Screening point defects in crystals that contain carbon to match a target change in volume per atom

Which of 15 point defects in crystals that contain carbon had a change in volume per atom of 1.9 %, within 0.2 %? To find out, we calculated the change in volume per atom of one candidate at a time, using PET-MAD-S 1.6 in UPET.

We began by looking up the distance to the site's neighbours of each candidate, which earlier calculations had already provided. These values are collected here.

```
candidate   crystal structure                                                             defect  mean distance to neighbours (Å)
Hf5NbC6                 P-3m1                                         Sn-doped, cell of 48 atoms                           2.3232
TaNb2CN2                 P3m1                                          W-doped, cell of 24 atoms                           2.1801
Hf3TiAl2C2               P3m1                                         Nb-doped, cell of 32 atoms                           2.2020
Hf2Al4C5                 R-3m                                          N-doped, cell of 33 atoms                           2.0434
Ti2Mo2CN                I-4m2                                          P-doped, cell of 30 atoms                           2.2906
Si3Ge2SnC2               Pmm2  Sb-doped, +3% biaxial strain in the (001) plane, cell of 32 atoms                           2.6427
Hf3TiC4                 Pm-3m                                         Si-doped, cell of 32 atoms                           2.4575
Nb4V2C3                  C2/m                                                              25% W                           2.1121
Zr3HfCN3                 P3m1                                          P-doped, cell of 32 atoms                           2.4431
Zr2CS                P6_3/mmc                                         Hf-doped, cell of 32 atoms                           2.2886
Ta3SiC4                 P-43m                                                           16.7% Ga                           2.0702
SiSnC                    P3m1                                         In-doped, cell of 24 atoms                           2.2682
SnC                    P6_3mc                                         Ga-doped, cell of 32 atoms                           2.0909
Zr2Al4C5                 R-3m                                          B-doped, cell of 33 atoms                           2.0654
Hf5C2N3                  R-3m                                                           16.7% Si                           2.4686
```

From earlier results we knew that, for point defects in crystals that contain carbon, the change in volume per atom mostly rose with the distance to the site's neighbours. So when we needed a larger change in volume per atom, we looked at candidates with a larger distance to the site's neighbours.

1. The search started with In-doped SiSnC. The calculation gave 0.5 %.
2. Too low. We moved to a crystal with a larger distance to the site's neighbours and chose P-doped Zr3HfCN3, at 2.4431 Å. Its result was 2.7 %.
3. We drew a straight line through the last two results. It reached the target at a distance to the site's neighbours of about 2.3795 Å, so we took Sn-doped Hf5NbC6, the closest remaining candidate at 2.3232 Å. It gave 0.7 %.

This search did not find a crystal, and it is worth seeing why it stopped. The results so far, read through the search rule, placed the wanted distance to the site's neighbours between 2.3232 Å and 2.4431 Å, and no untried candidate lay in that range. The closest one was P-doped Zr3HfCN3, with 2.7 %. In total the search took three runs.